Adjusting share of In replaced by Al to reach a target lattice parameter a in In2AsP (Cm)

Calculations at the PBE level in GPAW are used here to find at which share of In replaced by Al the lattice parameter a of In2AsP (Cm) equals 22.281 Å, within 0.080 Å. For now, the runs are limited to the settings 0, 16.7, 66.7, 83.3 and 100 %.

The first run, at 16.7 %, gives 21.996 Å. That is too low, and one run does not show which way to go, so a second run follows at 0 %. It gives 22.275 Å. Being within the tolerance, this result concludes the search.